For Zr6NbN7 (R-3m), the biaxial strain in the (0001) plane is sought that brings the density to 7.625 g/cm³, within 0.009 g/cm³, using PBEsol calculations in Quantum ESPRESSO 7.5. The accessible settings are limited to -1.5, -1, -0.5 and 0 %.

The first run, at 0 %, gives 7.559 g/cm³. It is known that stretching a crystal usually lowers its density. The value so far is too low, so the search continues with -0.5 %, which yields 7.600 g/cm³.

A straight line through the two latest results meets the target near -0.80 %, so the next run uses -1 % and gives 7.643 g/cm³. No setting meets the tolerance. The results for -1 % and -0.5 % bracket the target of 7.625 g/cm³, but neither lies within tolerance. The closest is -1 %, at 7.643 g/cm³. A straight line between the two results reaches 7.625 g/cm³ at about -0.79 %.